# Selecting a crystal by maximum zone-centre phonon frequency without LO shift from among crystals that contain nitrogen

This workflow searches 9 crystals that contain nitrogen for a maximum zone-centre phonon frequency without LO shift of 630 cm⁻¹, accepting results within 10 cm⁻¹. Each candidate is calculated in turn with PET-MAD-S 1.6+D3(BJ) in UPET. For reference, the table below lists the mean nearest-neighbour distance of every candidate, taken from earlier calculations.

<table>
<tr><th>candidate</th><th>mean nearest-neighbour distance (Å)</th></tr>
<tr><td>YScAlN3 (I4mm)</td><td>2.049</td></tr>
<tr><td>Hf3Si3N8 (C2)</td><td>1.792</td></tr>
<tr><td>Si4GeSnN8 (Pm)</td><td>1.755</td></tr>
<tr><td>Sc2Al2GaN5 (C2/m)</td><td>2.050</td></tr>
<tr><td>Y6AlGaN8 (C2/m)</td><td>2.316</td></tr>
<tr><td>Al3GaIn2N6 (Cm)</td><td>1.933</td></tr>
<tr><td>V3Al3N8 (R-3m)</td><td>1.860</td></tr>
<tr><td>ScAlN2 (P4/mmm)</td><td>2.139</td></tr>
<tr><td>VInN2Cl2 (Cm)</td><td>2.061</td></tr>
</table>

Earlier results for crystals that contain nitrogen show that those with a larger mean nearest-neighbour distance mostly have a lower maximum zone-centre phonon frequency without LO shift, and this guides the choice of the next candidate.

For the first candidate, Sc2Al2GaN5, the result is 760 cm⁻¹.

Too high. The next choice is ScAlN2, whose mean nearest-neighbour distance of 2.139 Å is larger, and it yields 664 cm⁻¹.

The result lies above the target. We therefore move to a larger mean nearest-neighbour distance and try Y6AlGaN8 (2.316 Å), which gives 625 cm⁻¹.

This is the crystal the search was looking for, so it ends here.